## The volume per atom of GaIn3Se4 (P3m1) as a function of biaxial strain in the (11-20) plane

Calculations with PBE+D3(BJ) in VASP serve to find the biaxial strain in the (11-20) plane that brings the volume per atom of GaIn3Se4 (P3m1) to 27.81 Å³, to within 0.04 Å³. Calculations are available only at -1, -0.5, 0, +0.5 and +1 %, so the answer must be chosen from these settings.

A first calculation at 0 % yields 28.21 Å³. Because stretching a crystal usually gives it more volume, a value that is too high calls for a move to -1 %. That setting gives 27.79 Å³. The result is within the tolerance, which ends the search after two runs.